**A search among crystals of space group Cmm2 for a given effective hole mass**

Goal: find, among 11 crystals of space group Cmm2, a crystal whose effective hole mass is within 0.070 mₑ of 2.706 mₑ. The effective hole mass of each candidate is calculated separately with LDA in VASP 6.6.1.

Earlier calculations give the minimum direct gap of each candidate, listed below.

```
candidate    minimum direct gap (eV)
Hf2TaIrO8                       0.73
Hf2NbIrO8                       0.57
Sc2ZnSe2S2                      1.90
SiGeSn2O8                       1.70
LuHf2NbO8                       2.74
ScHf2NbO8                       2.71
ZnIn2Se2S2                      0.95
Y3Al5N8                         1.18
ZnGa2Se2S2                      1.34
HfGeSn2O8                       2.00
ZnCd3Te2Se2                     0.45
```

Within crystals of space group Cmm2, earlier results link a larger minimum direct gap to a larger effective hole mass in most cases. Candidates are chosen with this in mind.

For SiGeSn2O8, the first candidate, the effective hole mass comes out at 1.426 mₑ. The result falls short of the target. Moving to a larger minimum direct gap, we take ScHf2NbO8 (2.71 eV), which gives 1.970 mₑ. To bring the value up, LuHf2NbO8 is chosen for its larger minimum direct gap of 2.74 eV. It yields 2.671 mₑ. This is the crystal the search was looking for.